## Finding a crystal with the wanted mean nearest-neighbour distance among crystals of four elements

Using LDA in SIESTA, we go through 11 crystals of four elements one by one, looking for a mean nearest-neighbour distance of 2.73 Å within 0.03 Å. We already have the mean atomic mass for all candidates, as listed below.

| candidate | structure | mean atomic mass (u) |
|---|---|---|
| Ta2SbAsO8 | P1 | 57 |
| NbBiTe3Se | Pmn2_1 | 127 |
| In2W2SiP | Amm2 | 109 |
| HfV2WSi4 | Pm | 72 |
| Ga3InAsN3 | P3m1 | 55 |
| NaZnHI2 | Pmmm | 69 |
| V2CoPtSi4 | Pm | 59 |
| Mg6Te3SeS2 | P-62m | 56 |
| Al3GaIn2N6 | Cm | 39 |
| Si3Ge2Sn3C4 | P3m1 | 53 |
| CaTaNO2 | P4mm | 53 |

In earlier results for crystals of four elements, the ones whose mean atomic mass is higher mostly have a mean nearest-neighbour distance that is larger, so the mean atomic mass is a useful guide here.

We start with In2W2SiP, which gives a mean nearest-neighbour distance of 2.56 Å. That is too low, so a crystal with a higher mean atomic mass is next: NbBiTe3Se, whose mean atomic mass is 127 u. It gives 2.75 Å. That fits the target of 2.73 Å, so this crystal is the answer.